We want to find the biaxial strain in the (100) plane at which YIn3N4 (Cmmm) attains a volume per atom of 13.2 Å³, to within 0.1 Å³. This is done with a series of calculations using PBE in VASP. The settings available for the runs are limited to -1.5, -0.75, 0, +0.75 and +1.5 %.

The first run, at 0 %, gives 13.5 Å³.

The result up to this point is too high. It is known that stretching a crystal usually gives it more volume, so the setting has to be shifted accordingly, and with -0.75 % the calculation gives 13.4 Å³.

If the last two results are joined by a straight line, the target falls at about -2.25 %. The closest setting on offer is -1.5 %, which gives 13.2 Å³.

This meets the target of 13.2 Å³ within the tolerance, and so the search is finished.